**Finding the right biaxial strain in the (100) plane for the maximum atomic spin moment of TaVO4 (Cmmm)**

The aim was a maximum atomic spin moment of 1.726 μB for TaVO4 (Cmmm), within 0.004 μB, by adjusting the biaxial strain in the (100) plane. All runs were LDA calculations in SIESTA 5.4.2. Bear in mind that the structures were relaxed with a different method, PBE, before these runs. I should mention that I'm limited to -1, -0.5, 0, +0.5 and +1 %, and runs at any other setting aren't possible.

At 0 %, the starting point, the result was 1.705 μB. Since the result is below the target and one run says nothing about the direction, I ran a second calculation at −0.5 %, which came to 1.683 μB. A straight line through the last two runs reaches the target at about +0.48 %. The nearest available setting is +0.5 %, which gave 1.725 μB. That falls within the tolerance, so no further runs were needed.